Our task is to find the pressure that brings the lattice parameter c of TiCu3O4 (P2/m) to 5.9945 Å, within 0.0006 Å. Each trial is a calculation with r2SCAN, run in VASP. Not every setting can be computed. The runs are limited to 0, 1.5, 3 and 4.5 GPa.

At 0 GPa, the starting point, the value comes out as 6.0056 Å.

Here the result is too high. Since pressure usually shortens the lattice parameters, we can tell where to look rather than guess. The next run uses 1.5 GPa, and it yields 6.0010 Å.

Following the straight line through the last two runs leads to about 3.6 GPa. So the next run is at 3 GPa, which yields 5.9972 Å.

From the last two points, a straight line predicts the target at roughly 4.1 GPa. At 4.5 GPa, the nearest available setting, we get 5.9942 Å.

That value is near enough to the target, so we stop after four runs.